Exercise: finding a wanted density of states near the Fermi level among crystals that contain tantalum

We are given 12 crystals that contain tantalum. We look for one whose density of states near the Fermi level equals 0.11 states/eV per atom to within 0.01 states/eV per atom. Each candidate is calculated separately with MS2 in GPAW. The geometries used here come from an earlier relaxation with PBE. The following table lists the mean atomic mass of each candidate, which is known beforehand.

| candidate | mean atomic mass (u) |
|---|---|
| ScTaB4 (Pmmm) | 44.86 |
| TaNbN2 (P4/mmm) | 75.47 |
| TaBrN (Cmmm) | 91.62 |
| TaNbCN (P3m1) | 74.97 |
| TaNbSiC (P4/mmm) | 78.49 |
| TaAlCoRu (P4mm) | 91.98 |
| TaVMoSi6 (P2) | 55.15 |
| TaNbC2 (R-3m) | 74.47 |
| Ta2NbC3 (Immm) | 81.81 |
| TaNbS8 (P422) | 53.03 |
| TaCoPtRu (P4mm) | 134.01 |
| TaVS8 (P422) | 48.84 |

We can use a trend found in earlier results for crystals that contain tantalum. In these crystals, the density of states near the Fermi level is mostly higher where the mean atomic mass is higher. That guides our choice.

1. A first calculation for TaNbC2 yields a density of states near the Fermi level of 0.34 states/eV per atom.
2. That value is too high. A lower mean atomic mass should help, so we try ScTaB4 (44.86 u). The result is 0.11 states/eV per atom.

This lies within the tolerance. The search therefore stops at this crystal.